# Progress on a search of crystals of space group R-3 that contain oxygen by transverse speed of sound

This search covers 14 crystals of space group R-3 that contain oxygen. The aim is a transverse speed of sound of 2.915 km/s, with a tolerance of 0.100 km/s, and the transverse speed of sound is computed with PET-OMAD-S in UPET for one candidate at a time. The mean atomic mass is already known for each candidate and is listed in the table below.

```
candidate  mean atomic mass (u)
NaSbO3                    38.55
CaMgGe2O6                 30.56
Li2WGeO6                  36.63
MgCdC2O6                  25.67
Mg6WSO12                  27.69
ZrCu2WO6                  49.81
Na2MoSiO6                 26.60
CaMgSi2O6                 21.65
CaMgC2O6                  18.44
NaNbO3                    32.78
ZnGeO3                    37.20
In6MoO12                  51.41
ZrSn3O8                   47.95
LiTaO3                    47.18
```

For crystals of space group R-3 that contain oxygen, previous results suggest that the mean atomic mass and the transverse speed of sound tend to move in opposite directions: a higher mean atomic mass mostly means a lower transverse speed of sound. The search makes use of this. We started with NaSbO3, which gives 2.700 km/s. That is too low, so the next candidate should have a lower mean atomic mass. We chose Li2WGeO6, whose mean atomic mass is 36.63 u, and it gives 4.006 km/s. The target lies lower, so we went to a crystal with a higher mean atomic mass: ZnGeO3, at 37.20 u, which gives 2.927 km/s. With this value inside the tolerance, the search is complete and this crystal is the answer.